For AlCuAg (P3m1), which pressure brings the density to 7.24 g/cm³, give or take 0.03 g/cm³? We find out by running PET-OMat-S in UPET. Keep in mind that the runs are limited to 0, 3, 6 and 9 GPa.

Starting at 6 GPa, we obtain 7.63 g/cm³. The current value is too high. From physics, pressure raises the density, so the search moves on to 3 GPa. The result is 7.45 g/cm³. From a linear estimate, the target should lie near -0.5 GPa. The closest setting available is 0 GPa, giving 7.26 g/cm³. This lands close enough to 7.24 g/cm³, and we stop.

Putting it all together, the runs appear below in the sequence they were carried out.

| pressure (GPa) | density (g/cm³) |
|---|---|
| 6 | 7.63 |
| 3 | 7.45 |
| 0 | 7.26 |